## Target phonon-limited resistivity at 300 K: a search among crystals of space group Imm2 that contain nitrogen

Which of 8 crystals of space group Imm2 that contain nitrogen has a phonon-limited resistivity at 300 K of 19.1 μΩ cm, within 0.3 μΩ cm? The phonon-limited resistivity at 300 K is calculated for one candidate at a time, with PBEsol in the unnamed plane-wave code. Table of Drude plasma energies, one per candidate, from earlier calculations:

| candidate | Drude plasma energy (eV) |
|---|---|
| VMoN2 | 4.99 |
| ZrHfTiN3 | 7.48 |
| TaWN2 | 5.36 |
| NbMoN2 | 4.96 |
| VWN2 | 5.22 |
| Ti2RuMoN2 | 3.08 |
| TaMoN2 | 4.91 |
| ZrHf2CN2 | 7.07 |

Earlier results for crystals of space group Imm2 that contain nitrogen show a trend. Those with a higher Drude plasma energy mostly have a lower phonon-limited resistivity at 300 K. This guides the choice of the next candidate.

1. The search starts with VMoN2, which gives 12.4 μΩ cm.
2. The result is below the target. Ti2RuMoN2 has a lower Drude plasma energy (3.08 eV) and is tried next. It gives 35.8 μΩ cm.
3. Drawing a straight line through the last two results gives a Drude plasma energy of about 4.44 eV. TaMoN2, at 4.91 eV, is the nearest candidate left. Its result is 21.0 μΩ cm.
4. That is too high. Next comes a crystal with a higher Drude plasma energy: NbMoN2, at 4.96 eV. It gives 18.8 μΩ cm.

Done. NbMoN2, with 18.8 μΩ cm. Total: four runs.